## A worked example: setting the mean nearest-neighbour distance of W2MoO9 (P-3m1) through the strain along [0001] under uniaxial stress

In this example we ask at which strain along [0001] under uniaxial stress the mean nearest-neighbour distance of W2MoO9 (P-3m1) reaches 1.9302 Å, within 0.0004 Å. We answer the question with calculations using SevenNet-l3i5 in SevenNet 0.13.0. It should be kept in mind that runs are possible at -1.5, 0, +1.5 and +3 % and at no other settings.

The first run, at 0 %, gives 1.9276 Å. Our result is too low, and we use what is known to decide the next step. As stretching a crystal usually moves its atoms apart, the appropriate setting is +1.5 %. With it we obtain 1.9302 Å. With this result the target is met within the tolerance. In total the search required two runs.